Below, the biaxial strain in its plane is varied for HfVSe2S2 (single layer) until its mean nearest-neighbour distance lies within 0.0006 Å of 2.4871 Å. The calculations were done in MACE with MACE-MPA-0. Keep in mind that runs exist for 0, +0.5, +1 and +1.5 % only.

The first run, at 0 %, gives 2.4764 Å.

Given that the value is too low and that stretching a crystal usually moves its atoms apart, the appropriate next setting is +1 %. It yields 2.4837 Å.

A straight line through the two latest points meets the target at roughly +1.47 %, so the next run is at the nearest available setting, +1.5 %. It yields 2.4874 Å.

This meets the target within the tolerance. In total the search took three runs.

The runs described so far are summarised below, in the order in which they were made.

```
strain (%)  mean nearest-neighbour distance (Å)
0                                        2.4764
1                                        2.4837
1.5                                      2.4874
```